This record asks which of 13 crystals of the CsCl type has a maximum zone-centre phonon frequency without LO shift of 470.6 cm⁻¹, to within 10.0 cm⁻¹. The maximum zone-centre phonon frequency without LO shift is calculated for one candidate at a time with PBE in Quantum ESPRESSO.

For each candidate, the volume per atom is already known from earlier calculations and is given here.

| candidate | volume per atom (Å³) |
|---|---|
| MgPd | 16.11 |
| RbI | 45.17 |
| HfRu | 17.14 |
| TlCl | 29.51 |
| AlNi | 12.09 |
| AlPt | 14.73 |
| ScRu | 16.53 |
| CsAu | 41.54 |
| FePd | 14.19 |
| TiNi | 13.66 |
| LiAu | 15.28 |
| TiBe | 12.62 |
| YHg | 25.88 |

For crystals of the CsCl type, earlier results link a larger volume per atom to a lower maximum zone-centre phonon frequency without LO shift in most cases, so candidates were chosen with this in mind. The search begins with LiAu, whose maximum zone-centre phonon frequency without LO shift comes out at 324.0 cm⁻¹. To bring the value up, a candidate with a smaller volume per atom is needed. TiBe, whose volume per atom is 12.62 Å³, gives 472.1 cm⁻¹. This crystal is therefore the one sought, and the search ends here.